Among 13 crystals of space group P3m1, we look for an elastic constant C11 of 405.5 GPa. A deviation of up to 10.0 GPa is accepted. Candidates are calculated one by one with PET-MAD-S 1.6+D3(BJ), using UPET 0.3.1.

The table lists the mean nearest-neighbour distance for each candidate. These values come from earlier calculations.

```
candidate,mean nearest-neighbour distance (Å)
Ga3InSe3S,2.47
Mg2BrCl3,2.53
In6As5P,2.61
Zn2Cd3HgSe6,2.55
In4Te2SeS,2.71
Bi5SbTe6,3.08
Ga6As5P,2.42
TiSn4Se2S8,2.56
Al6As5P,2.42
YAlGaN3,2.16
HfSn4Se2S8,2.59
Al4TeSeS2,2.43
GeC,1.97
```

For crystals of space group P3m1, a larger mean nearest-neighbour distance mostly means a lower elastic constant C11. We use this to choose the next candidate.

The first candidate is Al4TeSeS2. Its elastic constant C11 comes out at 96.8 GPa. Below the target. Next candidate: GeC, with a smaller mean nearest-neighbour distance of 1.97 Å. Result: 408.5 GPa. This is the crystal we wanted. It took two runs.